The aim here is to find the share of Sr replaced by Ba at which Sr (bcc) has a volume per atom of 63.17 Å³, to within 0.50 Å³. The runs were done with PBE in the unnamed code. Calculations are available only at the following settings: 0, 25, 50, 75 and 100 %.

At 50 %, the starting point, the result is 58.94 Å³. That is too low, and one run alone does not show which way to move, so a second run was made at 100 %. It gives 63.20 Å³. This is within the tolerance of the target, so the search stops here after two runs. To hit 63.17 Å³ exactly, interpolation between the runs suggests a setting of about 99.6 %.